Which strain along [001] under uniaxial stress brings the mean nearest-neighbour distance of WO3 (ReO3 type) to 1.918 Å, within 0.002 Å? Calculations with SevenNet-l3i5, carried out in SevenNet 0.13.0, settle this. Only the settings -4.5, -3, -1.5 and 0 % can be computed.

The first run, at 0 %, gives 1.931 Å.

At this stage the value is too high. Because stretching a crystal usually moves its atoms apart, the search moves to -3 %. The result is 1.904 Å.

The last two runs define a straight line. It meets the target at roughly -1.4 %, so the next run is at -1.5 %. The value is 1.918 Å.

The tolerance is satisfied. The search therefore ends.